# Exercise: matching an electron affinity within a set of films with (11-20) faces that contain selenium

We are given 13 films with (11-20) faces that contain selenium and need one with an electron affinity of 3.6 eV, to within 0.1 eV. Candidates are calculated one by one using PBE in the unnamed code. From earlier calculations we already have the band gap for every candidate:

| candidate | crystal structure | film | band gap (eV) |
|---|---|---|---|
| Mg3HgSeS3(11-20) | P3m1 | 6.2 Å | 2.106 |
| Cd3Hg2SeS4(11-20) | R3m | 8.5 Å | 1.161 |
| ZnCdSe2(11-20) | R3m | 16.8 Å | 1.165 |
| MnZn4Se5(11-20) | R3m | 4.1 Å | 1.183 |
| MgHgTeSe(11-20) | R3m | 6.7 Å | 1.381 |
| MgZnSe2(11-20) | P3m1 | 8.3 Å | 2.355 |
| Cd2TeSe(11-20) | R3m | 4.5 Å | 1.907 |
| BeCdTeSe(11-20) | P3m1 | 10.4 Å | 1.655 |
| Pb4TeSeS2(11-20) | R3m | 6.6 Å | 0.725 |
| Cd2Hg2SeS3(11-20) | P3m1 | 8.5 Å | 1.239 |
| Zn6Cd2SeS7(11-20) | – | 8 Å, Se at the surface | 2.232 |
| Cd3Hg2Se2S3(11-20) | R3m | 4.3 Å | 1.599 |
| GeSnTeSe(11-20) | R3m | 6.4 Å | 0.554 |

Among films with (11-20) faces that contain selenium, earlier results show that the electron affinity is mostly smaller where the band gap is larger. This rule guides the search.

1. A first calculation on GeSnTeSe(11-20) returns 4.2 eV.
2. To bring the value down, Cd3Hg2Se2S3(11-20) is calculated (band gap 1.599 eV, larger): 4.1 eV.
3. To bring the result down, the search picks a crystal with a larger band gap: Zn6Cd2SeS7(11-20) (2.232 eV). It gives 3.9 eV.
4. Too high, then. Next is MgZnSe2(11-20), whose band gap of 2.355 eV is larger, and it yields 3.7 eV.

This is the crystal we were looking for, so the search ends.